One at a time, 8 crystals with the spinel structure are calculated with PW91 in GPAW 26.7.0 until one reaches a band gap of 2.508 eV, within 0.050 eV. The table lists the known mean atomic mass of each candidate.

\begin{tabular}{lr}
\hline
candidate & mean atomic mass (u) \\
\hline
In2CdO4 & 58.0 \\
ZnAl2S4 & 35.4 \\
ZnGa2O4 & 38.4 \\
Al2HgS4 & 54.7 \\
MgAl2S4 & 29.5 \\
CdAl2O4 & 32.9 \\
MgGa2O4 & 32.5 \\
Al2CdS4 & 42.1 \\
\hline
\end{tabular}

In earlier results for crystals with the spinel structure, those with a higher mean atomic mass mostly have a smaller band gap. The choice of candidate follows this trend.

The first candidate is Al2HgS4, with a band gap of 1.356 eV. This is too low, so the next candidate has a lower mean atomic mass: ZnGa2O4, at 38.4 u. It gives 2.289 eV. Linear estimate: a mean atomic mass of about 34.6 u. Nearest remaining candidate: ZnAl2S4, at 35.4 u, giving 2.487 eV. With this result, the crystal sought is found after three runs.